This part of the work searches over thickness of a film with (110) faces for WSi2 (I4/mmm) until its density of states near the Fermi level matches 0.715 states/eV per atom to within 0.010 states/eV per atom, using PBE calculations in Quantum ESPRESSO 7.5. Runs are only possible at 6.9, 9.1, 11.4 and 13.7 Å.

First up is the run at 13.7 Å, which gives 0.461 states/eV per atom. A value that is too low from the very end of the range narrows things down to one side. Our next run therefore used 9.1 Å, and it returned 0.509 states/eV per atom.

That step went the right way but not far enough, so we moved on to 6.9 Å. It gives 0.722 states/eV per atom. With that inside the tolerance, we can stop. The search used three runs altogether.